**Selecting among crystals of space group R-3 a crystal with a chosen volume per atom**

In this example we ask which of 9 crystals of space group R-3 has a volume per atom of 19.440 Å³, within 0.200 Å³. The volume per atom is calculated for one candidate at a time, using PBE in CP2K. We already know the mean atomic mass of all candidates. It is listed below.

```
candidate  mean atomic mass (u)
MgTiB2O6                   19.0
MgHfB2O6                   32.0
ZrTiZn2O6                  36.6
Tl6SeO6                   107.8
Na2TaNbO6                  41.6
MgZrB2O6                   23.3
La2YGaO6                   53.2
LuScB2O6                   33.8
NbBiH2O6                   40.0
```

Among crystals of space group R-3, a higher mean atomic mass has mostly gone together with a larger volume per atom in earlier results. This helps us decide which candidate to try next. We begin with MgZrB2O6. Its volume per atom comes out as 10.299 Å³. Because this is too low, the next run is for La2YGaO6, a crystal with a higher mean atomic mass (53.2 u). It yields 14.004 Å³. The result falls short of the target. Following the rule of thumb, we move to a higher mean atomic mass and calculate Tl6SeO6, whose mean atomic mass is 107.8 u. The result is 19.566 Å³. Since the value lies within the tolerance, this is the crystal we set out to find. In total the search required three runs.